# Searching crystals that contain scandium for a chosen density

We search 13 crystals that contain scandium for one with a density of 5.0 g/cm³, within 0.2 g/cm³. One candidate at a time is calculated with PET-OMat-S in UPET 0.3.1. The table below lists the mean atomic mass of each candidate, which is already known.

| candidate | mean atomic mass (u) |
|---|---|
| Sr3Sc3In2C2 (P-4m2) | 65.1 |
| ScIn3B2N6 (Cm) | 41.3 |
| ScAlAs2 (P4/mmm) | 55.4 |
| MgSc2N (P6_3/mmc) | 32.1 |
| ScAuSi (P-6m2) | 90.0 |
| YScGe (I4/mmm) | 68.8 |
| Sc3AlN4 (Cmmm) | 27.2 |
| Sc2AgS4 (I4/mmm) | 46.6 |
| ScPb3B3 (R3m) | 99.9 |
| Sc4AlInIr2 (Pmmm) | 88.3 |
| Sc5B2N7 (R3m) | 24.6 |
| ScSe (rock salt) | 62.0 |
| Sc2Hf2CuAg3 (I4mm) | 104.3 |

Among crystals that contain scandium, a higher mean atomic mass mostly goes with a higher density, as earlier results show. We use this to choose among the candidates.

The first candidate is ScAlAs2. Its density comes out as 4.6 g/cm³. To raise the result, we choose a higher mean atomic mass. The candidate ScSe (62.0 u) gives 5.0 g/cm³. This crystal meets the target of 5.0 g/cm³ within the tolerance. The search ends here, after two runs.